**Crystals of space group Imm2: matching a target Debye temperature**

The task is to find which of 11 crystals of space group Imm2 has a Debye temperature of 413.42 K, within 20.00 K. The Debye temperature is calculated for one candidate at a time, with MACE-MPA-0 in MACE.

The table below shows the volume per atom for each candidate. These values come from earlier calculations.

<table>
<tr><th>candidate</th><th>volume per atom (Å³)</th></tr>
<tr><td>Mg2Zn2CdTe5</td><td>33.0</td></tr>
<tr><td>Zn2Hg2PbS5</td><td>25.1</td></tr>
<tr><td>BaTiSnPbO6</td><td>15.2</td></tr>
<tr><td>Ta3As2P</td><td>16.8</td></tr>
<tr><td>TiTaNbC3</td><td>10.9</td></tr>
<tr><td>Al3SbAsP</td><td>24.2</td></tr>
<tr><td>Hf2Nb3C2N3</td><td>11.4</td></tr>
<tr><td>Si4SnC5</td><td>11.6</td></tr>
<tr><td>Ba2Si3</td><td>30.3</td></tr>
<tr><td>LiLaRu2O6</td><td>11.7</td></tr>
<tr><td>CeZnCu</td><td>19.8</td></tr>
</table>

The candidates are crystals of space group Imm2. For such crystals of space group Imm2, earlier results link a larger volume per atom with a lower Debye temperature in most cases. The choice relies on this link.

The first candidate is TiTaNbC3. Its Debye temperature comes out at 713.78 K. The result is too high. Next comes CeZnCu, with a larger volume per atom of 19.8 Å³. Its value is 219.75 K. Linear estimate: the target lies at a volume per atom of about 16.3 Å³. Among those left, Ta3As2P is closest, with 16.8 Å³. It gives 416.00 K. It matches the target of 413.42 K. The search stops after three runs.